In this part we want to find which of 11 crystals that contain indium has a minimum direct gap of 0.725 eV, within 0.040 eV. The minimum direct gap is calculated for one candidate at a time with PBEsol in Quantum ESPRESSO. Here are the formation energies of all the candidates, as found in earlier calculations.

```
candidate,structure,formation energy (eV/atom)
GaInO3,Pnma,-1.7637
MgSc2In2CdO8,Pm,-2.2954
YScInN3,Imm2,-1.2380
Ga5InP6,P3m1,-0.3468
AlIn2N3,Cm,-0.4531
KInO2,R-3m,-1.3735
Sc2GaInN4,Cmmm,-0.9881
BaIn2Si2O8,P-3,-2.4199
ZnGa2In2CdO8,Pm,-1.6445
LiIn2AgSe4,I-4,-0.6047
YScIn2N4,P3m1,-0.8745
```

Previous results for crystals that contain indium suggest that the formation energy and the minimum direct gap tend to move in opposite directions: a higher formation energy mostly means a smaller minimum direct gap. We let this guide our choice. We started with YScIn2N4, which gives 0.814 eV. The value is above the target, so we picked LiIn2AgSe4, which has a higher formation energy (−0.6047 eV/atom). Its result is 0.756 eV. That is close enough, so this is the one.